The target is a band gap of 9.2 eV, with a tolerance of 0.3 eV, among 12 crystals that contain fluorine. Each candidate is calculated in turn with G0W0@LDA in ABINIT 10.8.3. These calculations start from structures that had already been relaxed with PBE. The mean atomic mass is already known for every candidate and is listed below.

| candidate | mean atomic mass (u) |
|---|---|
| LiF (rock salt) | 12.97 |
| ScHF2 (P4/mmm) | 20.99 |
| NaF (rock salt) | 20.99 |
| RbF (rock salt) | 52.23 |
| CaF2 (fluorite) | 26.02 |
| RbHgF3 (cubic perovskite) | 68.61 |
| SrF2 (fluorite) | 41.87 |
| CdPbF4 (P4/mmm) | 65.93 |
| NaMgF3 (cubic perovskite) | 20.86 |
| MgZnF4 (Cmmm) | 27.61 |
| KMgF3 (cubic perovskite) | 24.08 |
| LiZnF3 (cubic perovskite) | 25.86 |

Among crystals that contain fluorine, a higher mean atomic mass has mostly gone with a smaller band gap in earlier results, and the search uses this as a guide.

A first calculation for RbHgF3 yields a band gap of 2.6 eV. Since the value is below the target, a candidate with a lower mean atomic mass is chosen: MgZnF4, at 27.61 u. Its result is 9.0 eV. Here the search is complete. This is the crystal that matches 9.2 eV.